**Finding the share of Sn replaced by Ge that gives MgSn5O6 (Pmm2) the wanted volume per atom**

We want the share of Sn replaced by Ge that brings the volume per atom of MgSn5O6 (Pmm2) to 15.2 Å³, allowing 0.1 Å³ either way. Calculations with r2SCAN+rVV10 in VASP settle this. The settings we can compute are limited to 0, 20, 60, 80 and 100 %.

The first run, at 80 %, gives 14.8 Å³. The value is too low. With a single run we cannot yet tell the direction, so the next run is at 20 %, which gives 16.5 Å³. From a straight line through the two latest points, the target should lie near 66 %. At 60 %, the nearest available setting, we get 15.3 Å³. This is close enough to the target of 15.2 Å³, and the search ends after three runs.

For reference, here are all the runs described above, in the order we made them.

| share replaced (%) | volume per atom (Å³) |
|---|---|
| 80 | 14.8 |
| 20 | 16.5 |
| 60 | 15.3 |